Finding a target volume per atom within crystals that contain hafnium

One candidate at a time, PBE calculations in VASP 6.6.1 give the volume per atom of 10 crystals that contain hafnium until one reaches 12.62 Å³, within 0.50 Å³. Known in advance, the mean atomic mass of each candidate is listed below:

\begin{tabular}{lr}
\hline
candidate & mean atomic mass (u) \\
\hline
HfTi2Ge3 (P-6m2) & 82.0 \\
Hf2AlN3 (P3m1) & 71.0 \\
HfBr (P6/mmm) & 129.2 \\
HfRe3 (Cu3Au type) & 184.3 \\
NaHf (P4/mmm) & 100.7 \\
NdHf (Fd-3m) & 161.4 \\
Hf3H4 (I4/mmm) & 77.1 \\
HfTaN3 (R-3) & 80.3 \\
HfTa (rock salt) & 179.7 \\
HfC2 (fluorite) & 67.5 \\
\hline
\end{tabular}

Among crystals that contain hafnium, those with a higher mean atomic mass mostly have a larger volume per atom, according to earlier results. The choice follows that.

First up: HfRe3. Result: 16.38 Å³. Above target, so HfTa is chosen for its lower mean atomic mass of 179.7 u. It yields 22.54 Å³. Against the tendency, HfTa landed further from the target. Clearly mean atomic mass alone does not decide. To bring the value down, the next candidate has a lower mean atomic mass: NaHf (100.7 u). It returns 25.36 Å³. The result for NaHf moved away from the target, against the rule of thumb. Mean atomic mass is not all that counts. To bring the value down, the next candidate has a lower mean atomic mass: HfC2 (67.5 u). It returns 12.50 Å³. With this result, the crystal sought is identified.